We look for the pressure that brings the volume per atom of Cu7Rh (P-6m2) to 13.34 Å³ within 0.05 Å³, calculating with MACE-MPA-0 in MACE. The possible settings for a run are limited to 0, 2.5, 5, 7.5 and 10 GPa, so the answer has to be found among these values.

The first run, at 0 GPa, gives 13.62 Å³. Because pressure lowers the volume per atom, a result that is too high tells us which side to search next. The protocol takes 2.5 GPa and obtains 13.33 Å³.

With this the target of 13.34 Å³ is met within the tolerance, and the search is complete. Interpolation between the calculated points suggests that 13.34 Å³ is met exactly at about 2.41 GPa.